Among 8 crystals of three elements, we look for one with an extinction coefficient at 589 nm of 1.3, to within 0.1. Calculations use mTASK in VASP, one candidate per run. All structures used here come from a prior relaxation with r2SCAN. The table below lists the band gap for each candidate, taken from earlier calculations.

| candidate | structure | band gap (eV) |
|---|---|---|
| CdGeP2 | P-4m2 | 0.620 |
| CsPbI3 | Cmcm | 3.712 |
| CdSnP2 | P-4m2 | 0.972 |
| ZnGeO3 | R3c | 3.193 |
| ZnSiO3 | R3c | 5.719 |
| CdPbP2 | P-4m2 | 0.000 |
| CdSiP2 | P-4m2 | 1.294 |
| CdHgS2 | P4/mmm | 0.000 |

For crystals of three elements, earlier results show that the extinction coefficient at 589 nm is mostly lower where the band gap is larger. We let this guide the search.

The first candidate is CdSiP2, with an extinction coefficient at 589 nm of 0.2. Because the result is too low, CdPbP2 is calculated next. Its band gap of 0.000 eV is smaller, and it yields 1.3. This crystal meets the target, and the search ends after two runs.